### Matching a required lattice parameter a of Y (hcp) through the share of Y replaced by Hf

This search looked for the share of Y replaced by Hf that gave Y (hcp) a lattice parameter a of 3.4463 Å, within 0.0200 Å. The lattice parameter a was calculated with PBEsol, using VASP 6.6.1. Calculations could be done only for the settings 0, 25, 50, 75 and 100 %, and no values between or beyond these were available.

I started at 75 %, which gave 3.2377 Å. The value was below the target. Since one run could not show the direction, a second run was made at 25 %, which gave 3.4596 Å. This result was close enough to the target of 3.4463 Å, and the search was stopped after two runs. From an interpolation between the runs, exactly 3.4463 Å would be reached at about 28.0 %.